## Matching a desired mean nearest-neighbour distance within a set of crystals that contain oxygen

This section shows how to search a set of 12 crystals that contain oxygen for a mean nearest-neighbour distance of 2.143 Å, within 0.020 Å. The mean nearest-neighbour distance of each candidate is calculated in turn with MS2 in VASP 6.6.1. The table below gives the mean atomic mass of each candidate, which is known in advance.

| candidate | structure | mean atomic mass (u) |
|---|---|---|
| TiNbPb2O6 | Pmm2 | 65.12 |
| GaInO3 | R3c | 46.51 |
| YVO4 | I4_1/amd | 33.97 |
| Sb2SeO2 | I4/mmm | 70.90 |
| TiSiO4 | P2/c | 23.32 |
| Si3SnO8 | P3m1 | 27.58 |
| Cu2O | Pn-3m | 47.70 |
| ZrHfO4 | I4_1/a | 55.62 |
| KAs4IO6 | P6/mmm | 46.81 |
| ZrHClO | Pmm2 | 35.92 |
| KNbO3 | cubic perovskite | 36.00 |
| TiO2 | fluorite | 26.62 |

For crystals that contain oxygen, earlier results suggest a simple rule: where the mean atomic mass is higher, the mean nearest-neighbour distance is mostly larger as well. We let this rule guide the search.

1. We begin with Cu2O. Its mean nearest-neighbour distance comes out as 1.840 Å.
2. Since the value is too low, the next candidate should have a higher mean atomic mass. We take TiNbPb2O6 (65.12 u) and find 2.083 Å.
3. If we draw a straight line through the last two results, we expect the target near a mean atomic mass of 69.42 u. The closest remaining crystal is Sb2SeO2 (70.90 u), which yields 2.426 Å.

In summary, the search closes without a result. The results so far and the guiding rule point to a mean atomic mass between 65.12 u and 70.90 u, but no untried candidate lies in that range. Across three runs, the closest value was 2.083 Å, obtained for TiNbPb2O6.